The ionisation energy of Sb2S3 (single layer) as a function of strain along a shortest lattice vector under uniaxial stress

Problem: determine the strain along a shortest lattice vector under uniaxial stress that gives Sb2S3 (single layer) an ionisation energy of 5.920 eV ± 0.003 eV. Method: PBE, as run in GPAW 26.7.0. The setting can take only the values -1.6, -0.8, 0, +0.8 and +1.6 %, and each run uses one of these.

Starting at 0 %, the calculation gives 5.907 eV.

With the value below the target and no trend yet known, the next run is at +1.6 %. It yields 5.920 eV. This is within the tolerance, so the search ends.